Task: find the biaxial strain in the (0001) plane at which the volume per atom of EuPbTeSe (R3m) reaches 30.494 Å³, within 0.040 Å³. Each trial is a PBEsol calculation in VASP. You may choose from -1.5, -0.75, 0, +0.75 and +1.5 %, and no other settings are possible.

At 0 %, the first run gives 30.687 Å³.
So far the result is too high, and it is known that stretching a crystal usually gives it more volume. The search therefore continues with -1.5 % and obtains 30.262 Å³.
A straight line through the last two runs reaches the target at about -0.68 %. The nearest available setting is -0.75 %, which gives 30.466 Å³.
This result lies within the tolerance, and the search ends here.